We search 12 crystals of the Cu3Au type for one with a transverse speed of sound of 3.897 km/s, allowing 0.080 km/s either way. Each candidate is calculated on its own, with PET-OMat-S in UPET 0.3.1. Each candidate's mean nearest-neighbour distance is known from earlier calculations, as shown in this table:

| candidate | mean nearest-neighbour distance (Å) |
|---|---|
| Co3Ni | 2.4829 |
| Co3Au | 2.6161 |
| Co3Pt | 2.5820 |
| Ti3Ag | 2.8954 |
| MnCo3 | 2.4447 |
| Co3Pd | 2.5782 |
| RhRu3 | 2.6949 |
| Cu3Ir | 2.6103 |
| Pt3Sn | 2.8704 |
| AlCu3 | 2.5990 |
| CuAu3 | 2.8562 |
| Fe3Ru | 2.5243 |

Earlier results for crystals of the Cu3Au type show that those with a larger mean nearest-neighbour distance mostly have a lower transverse speed of sound. We use this to guide our choice.

First we calculate CuAu3 and get a transverse speed of sound of 1.194 km/s. That is too low, so next we try a crystal with a smaller mean nearest-neighbour distance: MnCo3, whose mean nearest-neighbour distance is 2.4447 Å. It gives 3.937 km/s. So the answer is MnCo3, with a value of 3.937 km/s. That took two runs in all.